A crystal with a chosen band gap from among films that contain indium

Using VASP 6.6.1 with PBEsol, we calculate the band gap of 13 films that contain indium, one at a time, until one reaches 1.42 eV within 0.07 eV. The table below lists the mean nearest-neighbour distance for every candidate, taken from earlier calculations.

<table>
<tr><th>candidate</th><th>crystal structure</th><th>film</th><th>mean nearest-neighbour distance (Å)</th></tr>
<tr><td>Al3InBi3As(010)</td><td>Cm</td><td>8.9 Å</td><td>2.63</td></tr>
<tr><td>InNi2Bi(100)</td><td>Pmn2_1</td><td>4.0 Å</td><td>2.50</td></tr>
<tr><td>SrIn2(10-11)</td><td>P6_3/mmc</td><td>7.6 Å</td><td>3.09</td></tr>
<tr><td>NbInNi2(110)</td><td>P4/mmm</td><td>6.6 Å</td><td>2.54</td></tr>
<tr><td>In2SbP(11-20)</td><td>R-3m</td><td>5.9 Å</td><td>2.72</td></tr>
<tr><td>Ga3In2SbAs4(11-20)</td><td>R3m</td><td>4.2 Å</td><td>2.47</td></tr>
<tr><td>MgIn2(010)</td><td>C2/m</td><td>4.3 Å</td><td>3.10</td></tr>
<tr><td>In5SbP4(11-20)</td><td>R3m</td><td>8.5 Å</td><td>2.56</td></tr>
<tr><td>InAlN2(100)</td><td>Pmn2_1</td><td>8.2 Å</td><td>1.91</td></tr>
<tr><td>AlGa3InP5(11-20)</td><td>R3m</td><td>3.9 Å</td><td>2.31</td></tr>
<tr><td>ScInPN(11-20)</td><td>R3m</td><td>5.6 Å</td><td>2.15</td></tr>
<tr><td>AlInAs2(11-20)</td><td>R3m</td><td>4.2 Å</td><td>2.48</td></tr>
<tr><td>Al2GaInS6(010)</td><td>Cm</td><td>7.4 Å</td><td>2.25</td></tr>
</table>

In earlier results for films that contain indium, candidates with a larger mean nearest-neighbour distance were mostly those with a smaller band gap. This informs which one we try next. The first result, for In5SbP4(11-20), is 1.08 eV. Since the value falls short, we try Ga3In2SbAs4(11-20), whose mean nearest-neighbour distance is smaller at 2.47 Å. It gives 1.38 eV. This crystal fits the search, and no further candidates need to be checked.